## Biaxial strain in the (001) plane needed for a chosen minimum direct gap in Cu2B2SeS3 (C2)

I look for the biaxial strain in the (001) plane that gives Cu2B2SeS3 (C2) a minimum direct gap of 1.837 eV, within 0.006 eV. Method: r2SCAN, run in the unnamed plane-wave code. I have no settings other than -2, -1, 0, +1 and +2 % to work with.

I start at 0 %. It gives 1.805 eV.

That is below the target. I cannot yet tell the direction, so I run -2 % as well. Result: 1.735 eV.

A straight line through the last two runs reaches the target at about +0.9 %. The nearest setting available is +1 %, which gives 1.833 eV.

This is close enough to 1.837 eV. The search ends after three runs.